Search among crystals that contain strontium for a target Young's modulus

Among 16 crystals that contain strontium, the one with a Young's modulus of 93.17 GPa, within 8.00 GPa, is sought. The Young's modulus is calculated with SevenNet-0 in SevenNet 0.13.0 for one candidate at a time. For each candidate, the formation energy obtained in earlier calculations is shown below.

| candidate | formation energy (eV/atom) |
|---|---|
| SrCaHf2O6 (P4/mmm) | −3.34 |
| Sr2TeO5 (C2/c) | −2.16 |
| KSrNb2O6 (P4/mmm) | −2.67 |
| Sr3CaHF7 (Amm2) | −3.47 |
| SrMnAgAs2 (I-4m2) | −0.49 |
| SrZrC4 (C2/m) | −0.05 |
| BaSrTiRuO6 (P4/mmm) | −2.47 |
| Sr2NbAlO6 (P4/mmm) | −2.93 |
| Sr4Hf3O10 (I4/mmm) | −3.33 |
| BaSrPb2O6 (Cmmm) | −1.73 |
| SrPb3O4 (Pm-3m) | −1.43 |
| BaSrHfSnO6 (R-3m) | −2.83 |
| SrPt6B2 (P6/mmm) | −0.51 |
| BaSrIn2O5 (Cc) | −2.12 |
| SrSn3Te4 (Pm-3m) | −0.65 |
| Sr2HfTiO6 (P4/mmm) | −3.28 |

For crystals that contain strontium, it is known from earlier results that a higher formation energy is mostly accompanied by a lower Young's modulus. This trend is used to select the next candidate.

A first calculation is made for Sr4Hf3O10, yielding 204.18 GPa. A higher formation energy is sought in the next candidate because the last result lies above the target. This leads to BaSrPb2O6, with −1.73 eV/atom, which gives 128.75 GPa. Drawing a straight line through the last two points, the target should sit near a formation energy of −0.98 eV/atom. SrSn3Te4 is nearest among those left, with −0.65 eV/atom, and comes out at 48.41 GPa. A linear estimate from the last two results places the target near a formation energy of −1.25 eV/atom. The closest remaining candidate is SrPb3O4, at −1.43 eV/atom, which yields 92.65 GPa. The target is thereby met within the tolerance, and this crystal is taken as the one looked for.